**Protocol: setting the mean nearest-neighbour distance of MgZnSn2O6 (R3) through the pressure**

We look for the pressure that brings the mean nearest-neighbour distance of MgZnSn2O6 (R3) to 2.033 Å within 0.002 Å, calculating with SevenNet-0 in SevenNet. The possible settings for a run are limited to 0, 2, 4, 6 and 8 GPa, so the answer has to be found among these values.

The first run, at 0 GPa, gives 2.063 Å. So far the result is too high. It is known that pressure usually brings the atoms closer together. The search therefore continues with 2 GPa, and the calculation returns 2.055 Å. The last two runs, joined by a straight line, point to roughly 7.5 GPa. The closest setting that can be used is 8 GPa, and it yields 2.033 Å. That is within the tolerance, and no further run is needed.